The question is which of 13 crystals that contain zinc has a minimum optical phonon frequency of 119.4 cm⁻¹, within 5.0 cm⁻¹. The minimum optical phonon frequency is calculated with PBE in GPAW, one candidate at a time.

The following table gives, for each candidate, the bulk modulus obtained in earlier calculations.

| candidate | structure | bulk modulus (GPa) |
|---|---|---|
| CdZnS2 | Pmc2_1 | 61 |
| Ba2ZnSeO6 | Fm-3m | 117 |
| ZnSiN2 | P3m1 | 168 |
| Zn2TeSe | P-4m2 | 50 |
| ZnSnAsP | Pmm2 | 59 |
| ZnHgS2 | P3m1 | 58 |
| Zn2TeSe | R3m | 50 |
| ZnAlAu | half-Heusler | 92 |
| Zn4TeSe3 | P-43m | 53 |
| Mg2ZnCdS4 | P3m1 | 57 |
| NaYZnN2 | I4mm | 83 |
| Zn2HgSe2S | I-4m2 | 55 |
| LiZnP | half-Heusler | 64 |

Among crystals that contain zinc, a higher bulk modulus has mostly come with a higher minimum optical phonon frequency in earlier results, which guides the selection.

1. The first candidate is Zn2TeSe (P-4m2), with a minimum optical phonon frequency of 60.5 cm⁻¹.
2. The result is too low, which points to a higher bulk modulus. The next candidate is therefore ZnAlAu, with a bulk modulus of 92 GPa, and it gives 150.2 cm⁻¹.
3. A linear estimate from the last two results places the target near a bulk modulus of 78 GPa. The closest remaining candidate is NaYZnN2 (83 GPa), which gives 116.7 cm⁻¹.

The crystal sought is thus found, its value meeting the target of 119.4 cm⁻¹ within the tolerance.